There are 14 films that contain zinc to choose from. The aim is an ionisation energy of 8.22 eV, within 0.06 eV. Candidates are calculated one after the other with PBE in GPAW 26.7.0. For each candidate, earlier calculations provide the mean nearest-neighbour distance. The table collects these values.

| candidate | crystal structure | film | mean nearest-neighbour distance (Å) |
|---|---|---|---|
| MgZnTe2(100) | Pmn2_1 | 8.9 Å | 2.66 |
| CaZn2As2(11-20) | P-3m1 | 4.2 Å | 2.57 |
| ZnO(110) | rock salt | 6.1 Å | 2.02 |
| Zn2CdS3(100) | I-4m2 | 7.9 Å | 2.34 |
| ZnHgSeS(11-20) | P3m1 | 6.2 Å | 2.39 |
| Zn2Si2BiAsP2(11-20) | – | 8 Å, Bi at the surface | 2.38 |
| Zn2CdSe2S(010) | Cm | 8.1 Å | 2.39 |
| ZnHgTeSe(11-20) | R3m | 4.4 Å | 2.53 |
| ZnSiN2(010) | Pna2_1 | 6.3 Å | 1.77 |
| ZnCdTeSe(11-20) | R3m | 6.6 Å | 2.53 |
| ZnSO4(100) | I-4 | 5.0 Å | 1.56 |
| ZnCd2S3(100) | I-4m2 | 4.1 Å | 2.38 |
| Zn2SeS(11-20) | R3m | 5.9 Å | 2.33 |
| ZnGeAs2(110) | I-42d | 8.1 Å | 2.44 |

For films that contain zinc, earlier results link mean nearest-neighbour distance and ionisation energy. When the mean nearest-neighbour distance is larger, the ionisation energy is mostly lower. This guides the search.

The first candidate is ZnCd2S3(100). Its ionisation energy comes out at 5.94 eV. The value lies below the target. So the next candidate should have a smaller mean nearest-neighbour distance. We take ZnSiN2(010), whose mean nearest-neighbour distance is 1.77 Å. The result is 6.04 eV. The value is too low. We therefore choose a crystal with a smaller mean nearest-neighbour distance. That crystal is ZnSO4(100), with 1.56 Å. It gives 8.21 eV. The result lies within the tolerance. So this is the crystal sought.